Runs with G0W0@PBE in VASP 6.6.1 are used to find the biaxial strain in the (0001) plane that brings the band gap of Li4PCl (R-3m) to 1.896 eV, within 0.008 eV. Before these calculations, all structures had been relaxed with PBEsol. Calculations are available only at -4.5, -3, -1.5 and 0 %.

The first result, at 0 %, is 1.923 eV.

At the first setting, which lies at one end of those available, the value is too high. It follows that the next candidate is -1.5 %. This run gives 1.892 eV.

That is close enough to 1.896 eV. The search needed two runs in all.

By interpolation, the value 1.896 eV itself lies at about -1.31 %.